Selection from crystals that contain tungsten by maximum zone-centre phonon frequency without LO shift

Among 11 crystals that contain tungsten, a crystal with a maximum zone-centre phonon frequency without LO shift of 802.36 cm⁻¹, within 20.00 cm⁻¹, is sought. Each candidate is calculated in turn with PET-MAD-S 1.6+D3(BJ) using UPET 0.3.1. Earlier calculations give the following values of bulk modulus for the candidates.

```
candidate   structure  bulk modulus (GPa)
LiWBiO6          Imma                98.8
W2Mo2Te5S3         Pm                35.4
Sc3Ga3WO12         R3               164.3
GaCuW2O8           P2               163.4
WMoSe2S2        P-6m2                60.0
W4TeS7             Cm                53.5
Ba3WO6            R-3                94.1
Cu2WSe2S2        Fmm2                29.8
W2TeSe3        P2_1/m                42.4
WMoTeS3            Cm                53.3
WAsBr          P6_3mc                49.9
```

As a guide, earlier data on crystals that contain tungsten show that the maximum zone-centre phonon frequency without LO shift is mostly higher for those whose bulk modulus is higher.

First, LiWBiO6 is calculated. Its maximum zone-centre phonon frequency without LO shift is 970.35 cm⁻¹. This is above the target, so the next candidate has a lower bulk modulus: WMoSe2S2, with a bulk modulus of 60.0 GPa. It gives 426.31 cm⁻¹. The linear estimate from the last two results is a bulk modulus of about 86.8 GPa. Ba3WO6, with 94.1 GPa, is the nearest remaining candidate. Its result is 789.85 cm⁻¹. The result agrees with the target of 802.36 cm⁻¹ within the tolerance. The search ends with this crystal.